### The thickness of a film with (100) faces that gives Al4GaN5 (C2/m) a chosen surface energy

Runs with PBE in Quantum ESPRESSO determine the thickness of a film with (100) faces at which Al4GaN5 (C2/m) has a surface energy of 3.828 J/m², within 0.002 J/m². Runs are possible at 4.2, 8.4, 12.6 and 16.8 Å only.

The search begins at 4.2 Å, which yields 3.738 J/m². The first result, from a setting at the end of the range, lies below the target. The remaining settings all lie on one side, and the search picks 12.6 Å from them. This run returns 3.825 J/m². Continuing the same way, the search tries 16.8 Å, which yields 3.829 J/m². This meets the target of 3.828 J/m² within the tolerance, so no further run follows.